# Crystals that contain chromium: screening for a target Debye temperature

Target for this search: a Debye temperature of 505.22 K, within 9.00 K, among 9 crystals that contain chromium. The candidates are calculated one by one with PBEsol in the unnamed code. The table below lists the volume per atom of the candidates, taken from previous calculations.

| candidate | structure | volume per atom (Å³) |
|---|---|---|
| CrIn2TeO8 | Cmmm | 11.746 |
| HfCrCN | P4/mmm | 10.380 |
| Cr4AlGa | P4/nmm | 12.137 |
| TaCrN | P4/nmm | 10.866 |
| CrWSi4 | C2/m | 12.553 |
| Cr2N | P-31m | 9.338 |
| NbCrN2 | Imma | 9.575 |
| TiCrCN | P4/mmm | 8.883 |
| VCrNi8 | P4/m | 10.551 |

For crystals that contain chromium, previous results indicate that the Debye temperature is mostly lower when the volume per atom is larger. This is used to order the candidates. First, TaCrN was calculated, giving 576.38 K. Too high. Following the rule of thumb, CrIn2TeO8 was chosen next for its larger volume per atom of 11.746 Å³, and it gave 506.78 K. The result matches the target of 505.22 K, so this is the crystal that was looked for. The search took two runs.